The aim is the biaxial strain in the (001) plane that brings the density of Rb2Se (antifluorite) to 3.216 g/cm³ within 0.005 g/cm³. The calculations use revTPSS in VASP. Calculations are available only at -2.25, -1.5, -0.75 and 0 %.

At 0 %, the first calculation yields 3.123 g/cm³. It is known that stretching a crystal usually lowers its density. As the result was too low, the search moved to -1.5 % and obtained 3.185 g/cm³. A straight line through the last two runs reaches the target at about -2.25 %. The nearest available setting, -2.25 %, gives 3.216 g/cm³. This value falls within the tolerance, and no further runs are needed.

The table below lists every run described above, in chronological order.

| strain (%) | density (g/cm³) |
|---|---|
| 0 | 3.123 |
| -1.5 | 3.185 |
| -2.25 | 3.216 |